Which of 13 crystals of space group P-3m1 has an effective hole mass of 1.081 mₑ, within 0.060 mₑ? We calculate the effective hole mass one candidate at a time with PBE in VASP 6.6.1.

From earlier calculations, the band gap of each candidate is already known:

```
candidate   band gap (eV)
Mg2SnSe3             0.66
Sr2CaO3              3.33
NaLiNb2O4            1.53
Ba3Nb2PbO9           2.36
CsLi3S2              2.71
Bi2O3                1.14
ScAlInN3             0.99
LaYSc2O6             3.23
ScInN2               0.71
MgPb2Se2S            0.61
SrMg2Bi2             0.41
Zr2GeO6              2.03
CaZn2N2              0.63
```

For crystals of space group P-3m1, earlier results show that the effective hole mass is mostly larger where the band gap is larger. We let this guide the search. Candidate one: CsLi3S2. Result: 2.664 mₑ. The last value is too high. A smaller band gap points to SrMg2Bi2, at 0.41 eV, which gives 0.083 mₑ. A straight line through the last two results puts the target at a band gap of about 1.30 eV. Of the remaining candidates, Bi2O3 comes closest, with 1.14 eV, and gives 1.098 mₑ. The value is within the tolerance, so the search ends with this crystal after three runs.